We search for the strain along [110] under uniaxial stress that brings the minimum direct gap of TiO2 (P4_2/mnm) to 1.877 eV. The tolerance is 0.004 eV. All runs use PBEsol in SIESTA. The settings available for runs are 0, +1.5, +3 and +4.5 %, and no others.

A run at 0 % comes first. It gives 1.797 eV.

The first run at an extreme setting gave a value that was too low. This leaves settings on one side only. We therefore try +3 %. The result is 1.842 eV.

A linear estimate from the last two runs points to about +5.3 %. We run at +4.5 %, the closest setting available. The result is 1.877 eV.

The result lies within the tolerance. No further runs are needed.

The table below lists all runs in the order they were made.

```
strain (%)  minimum direct gap (eV)
0                             1.797
3                             1.842
4.5                           1.877
```